## Searching crystals of space group R3c for a target minimum direct gap

We search 13 crystals of space group R3c for a minimum direct gap of 1.96 eV, with a tolerance of 0.20 eV. Candidates are calculated one by one using r2SCAN in the unnamed code.

The table below lists the formation energy of each candidate from earlier calculations.

```
candidate  formation energy (eV/atom)
SrTiO3                        -3.4592
NbAgS3                        -0.6827
NaNbO3                        -2.7419
HfCdO3                        -2.7643
LiTaS3                        -1.1651
GaInC3N6                      -0.0808
LiSbS3                        -0.4726
NaNbSe3                       -0.8915
ScCrO3                        -3.1196
BiFeO3                        -1.4776
CrBiO3                        -1.8378
YGaO3                         -2.9551
MgZrO3                        -3.3896
```

Earlier results for crystals of space group R3c suggest a rule. Those with a higher formation energy mostly show a smaller minimum direct gap, and this steers the choice. First we calculate MgZrO3: the minimum direct gap is 5.32 eV. This is too high, so the next candidate has a higher formation energy: LiSbS3, with -0.4726 eV/atom. It gives 0.77 eV. Drawing a straight line through the last two results gives a formation energy of about -1.2355 eV/atom for the target. Next, then, is LiTaS3 (-1.1651 eV/atom), with 1.24 eV. A straight line through the last two results puts the target at a formation energy of about -2.2260 eV/atom. Of those left, CrBiO3 comes nearest (-1.8378 eV/atom), and it gives 2.38 eV. The last two results, joined by a straight line, point to a formation energy near -1.5900 eV/atom. Running BiFeO3, whose formation energy of -1.4776 eV/atom is the nearest among those left, gives 1.96 eV. The search ends with this crystal, which meets the target after five runs.